Search among 11 crystals of space group R3m for a minimum direct gap of 0.97 eV, tolerance 0.20 eV. Each candidate run separately with sX-LDA in VASP. Relaxation was done separately, with r2SCAN.

Candidates and their mean atomic mass, known in advance:

| candidate | mean atomic mass (u) |
|---|---|
| InN | 64.41 |
| Zn5Se4S | 67.48 |
| CdO | 64.20 |
| Cd5Se4S | 91.00 |
| ZnSiO3 | 28.29 |
| GaAlP2 | 39.66 |
| AlGa2In2As5 | 77.07 |
| VGa3O7 | 33.83 |
| AlN | 20.49 |
| AlGa2In2P5 | 55.09 |
| HgS | 116.33 |

Earlier results on crystals of space group R3m: as the mean atomic mass rises, the minimum direct gap mostly falls. A higher mean atomic mass usually means a smaller minimum direct gap. This guides which candidate to try.

Began with HgS, which gives 0.23 eV.

Under target, so lower mean atomic mass next. Candidate AlGa2In2As5, mean atomic mass 77.07 u. Result: 0.43 eV.

This is below the target, so a crystal with a lower mean atomic mass is next: InN, with 64.41 u. It gives 0.17 eV.

InN does not follow the rule. Other factors besides mean atomic mass matter. Going on. Under target, so lower mean atomic mass next. Candidate CdO, mean atomic mass 64.20 u. Result: 0.97 eV.

So this crystal meets the target of 0.97 eV. Search finished after four runs.